At which biaxial strain in its plane does the work function of TaS2 (single layer) reach 5.98 eV? A deviation of 0.01 eV is allowed. The runs use PBE in CP2K. The settings at which a calculation may be performed are restricted to -2.4, -1.2, 0, +1.2 and +2.4 %.

At 0 %, the first run yields 6.02 eV. Too high so far. One point cannot show the trend. The next run is at +1.2 %, and it gives 6.06 eV.

Draw a straight line through the last two results. It meets the target near -1.2 %. The closest setting is -1.2 %, which gives 5.98 eV. The target is met within the tolerance. That ends the search after three runs.

The table below lists every run. The runs appear in the order in which they were made.

```
strain (%),work function (eV)
0,6.02
1.2,6.06
-1.2,5.98
```